This part of the report searches 10 crystals of space group P3m1 for one with a density of states near the Fermi level of 0.239 states/eV per atom, within 0.050 states/eV per atom, and the density of states near the Fermi level of each candidate is calculated in turn with PBEsol in Quantum ESPRESSO 7.5.

The table below gives the volume per atom for each candidate, taken from earlier calculations.

```
candidate  volume per atom (Å³)
NiPdPt                    13.54
CoNi2Pd                   11.69
Si2Sn3Pb3                 32.68
In4PN3                    17.53
Ga2AsN                    16.62
TaSi2C3                   11.54
GaCuSeS                   20.16
In3AsN2                   19.01
Zn2SbBr                   28.00
MoSiC2                    11.36
```

Earlier results for crystals of space group P3m1 show that those with a larger volume per atom mostly have a lower density of states near the Fermi level, and this trend was used to guide the choice of candidates.

Starting with CoNi2Pd, the density of states near the Fermi level comes out as 1.369 states/eV per atom.

Because the last result is too high, Si2Sn3Pb3 was taken next, as its volume per atom of 32.68 Å³ is larger, and the calculation gives 0.232 states/eV per atom.

That is within the tolerance, which identifies this crystal as the one being searched for.